Finding the biaxial strain in the (100) plane at which AlTlSe2 (I4/mcm) has a given band gap

Find the biaxial strain in the (100) plane for which the band gap of AlTlSe2 (I4/mcm) equals 0.272 eV, within 0.006 eV. The calculations use LDA and run in GPAW. Calculations are available only at 0, +0.75, +1.5 and +2.25 %.

We start at 0 %. The result is 0.154 eV. Step 2. The value from the first run is too low. That run used an end setting, so all remaining settings lie on one side of it. We take +0.75 % next. The result is 0.189 eV.

By a linear estimate, the target is reached at about +2.53 %. We take +2.25 %, the nearest setting. The run gives 0.270 eV. The target of 0.272 eV is reached within the tolerance. The search ends after three runs.

We now collect the runs in one table. They appear in the order in which they were made.

| strain (%) | band gap (eV) |
|---|---|
| 0 | 0.154 |
| 0.75 | 0.189 |
| 2.25 | 0.270 |